This search runs through 11 crystals of space group R3m one by one. It stops at a volume per atom of 22.550 Å³, within 0.300 Å³. All calculations use Tersoff in LAMMPS.

Each candidate's mean atomic mass is listed below. No calculation is needed for it.

| candidate | mean atomic mass (u) |
|---|---|
| Si7Ge3 | 41.45 |
| Si3Ge2 | 45.90 |
| SiGe9 | 68.18 |
| Si4C | 24.87 |
| Si7C | 26.08 |
| Si7Ge | 33.65 |
| SiGe | 50.36 |
| Si5Ge9 | 56.72 |
| Si3C | 24.07 |
| Si9Ge | 32.54 |
| SiGe13 | 69.45 |

Among crystals of space group R3m, a higher mean atomic mass mostly goes with a larger volume per atom. Earlier results show this. The choice of candidate follows it. Si7Ge3 is calculated first. It gives 20.769 Å³. The value lies below the target. A candidate with a higher mean atomic mass is needed. SiGe, at 50.36 u, gives 21.274 Å³. This undershoots. The search turns to Si5Ge9, whose mean atomic mass is higher at 56.72 u. The result is 21.651 Å³. The result falls short of the target. So the search moves to a higher mean atomic mass, picking SiGe9 (68.18 u). The result is 22.347 Å³. This is the crystal that was looked for. The search took four runs.